The aim is to find the thickness of a film with (110) faces at which the density of states near the Fermi level of Co2Pd (I4/mmm) reaches 1.272 states/eV per atom, within 0.010 states/eV per atom. Calculations with PBEsol in GPAW are used to answer this. The choice is limited to 3.7, 5.5, 7.4 and 9.2 Å, because runs were possible only at these settings.

Starting at 9.2 Å gives a value of 1.025 states/eV per atom. With the first run at the limit of the range and its value too low, only the settings on the far side were left to try. 5.5 Å came next and gave 1.092 states/eV per atom. The direction was right, but the step was too small. A run further on, at 3.7 Å, gives 1.273 states/eV per atom. The difference from the target is within the tolerance, and the search was complete after three runs.